For CoRh (WC type), the biaxial strain in the (10-10) plane is varied until the in-plane stress reaches 3.616 GPa within 0.800 GPa, with each run calculated by SevenNet-l3i5 in SevenNet 0.13.0. At settings other than -2.4, -1.2, +1.2 and +2.4 %, no runs could be done.

The search begins at +2.4 %, and the result there is 6.345 GPa. Up to this point the value was too high. It is known that more stretching needs more tensile stress, so the search moved to +1.2 % and obtained 3.454 GPa. The run at +1.2 % gives 3.454 GPa, which meets the target of 3.616 GPa. In total, two runs were needed. By interpolation between the runs, exactly 3.616 GPa corresponds to about +1.27 %.